### Finding the biaxial strain in the (001) plane that gives Ni4Si3Ge (Pm) a chosen in-plane stress

Here we look for the biaxial strain in the (001) plane at which the in-plane stress of Ni4Si3Ge (Pm) equals -3.385 GPa, within 0.700 GPa, based on PBEsol calculations in VASP. Runs are available only at the following settings: -2.4, -1.2, +1.2 and +2.4 %.

At -2.4 %, the starting point, the result is -7.178 GPa. So far the result is too low. It is known that more stretching needs more tensile stress, which points the search toward +1.2 %. That run gives 3.189 GPa. A linear estimate from the last two runs points to about -1.1 %. The run is made at -1.2 %, the nearest available setting, and yields -3.443 GPa. This result is close enough to the target of -3.385 GPa, and the search stops after three runs.